# Search over biaxial strain in the (010) plane for a chosen volume per atom of Ge13Sn (Cm)

Calculations with GFN1-xTB in tblite are used to find the biaxial strain in the (010) plane at which Ge13Sn (Cm) has a volume per atom of 24.121 Å³, within 0.040 Å³. The workflow accepts -3, -2, -1 and 0 % as settings and no others.

The initial run is made at -2 % and gives 24.332 Å³.

It is known that stretching a crystal usually gives it more volume. As the value so far is too high, -3 % is the appropriate next setting. It yields 24.102 Å³.

The target of 24.121 Å³ is met within the tolerance after two runs.